# The maximum zone-centre phonon frequency without LO shift of LaH2 (fluorite) as a function of biaxial strain in the (001) plane

The question for LaH2 (fluorite) is which biaxial strain in the (001) plane puts its maximum zone-centre phonon frequency without LO shift at 941 cm⁻¹, allowing 1 cm⁻¹ either way. We find out with PBE calculations in SIESTA 5.4.2. The settings available for the runs were -1, -0.5, 0, +0.5 and +1 %, and no others.

The first run, at −0.5 %, gives 952 cm⁻¹. Since the value is too high and one run leaves the direction open, we add a run at 0 %, giving 946 cm⁻¹.

Drawing a straight line through the last two results, we expect the target at about +0.42 %. The nearest setting we can use is +0.5 %. It gives 942 cm⁻¹. That is close enough to the target of 941 cm⁻¹, and the search stops after three runs.